Among 11 crystals of space group R-3m that contain tellurium, which one has a lattice parameter a of 3.764 Å to within 0.010 Å? I find out by calculating candidates one by one with LDA, in SIESTA.

For every candidate I already have the mean atomic mass, as the following table shows.

\begin{tabular}{lr}
\hline
candidate & mean atomic mass (u) \\
\hline
TlBiTe2 & 167 \\
GeSnTe2 & 112 \\
In2SnTe4 & 123 \\
Sb2Te3 & 125 \\
GeSb2Te4 & 118 \\
Bi2Te2S & 141 \\
ZnPbTe2 & 132 \\
Sb8Te9 & 125 \\
NiTe & 93 \\
Pb4As2Te2S5 & 107 \\
Sc2SnTe4 & 103 \\
\hline
\end{tabular}

I choose candidates with the help of earlier results for crystals of space group R-3m that contain tellurium: in these, the mean atomic mass and the lattice parameter a mostly rise together, so a higher mean atomic mass points to a larger lattice parameter a.

For TlBiTe2, the first candidate, the result is 4.494 Å. Too high. I therefore pick NiTe, whose mean atomic mass is lower at 93 u, and obtain 3.759 Å. This is the crystal I was looking for.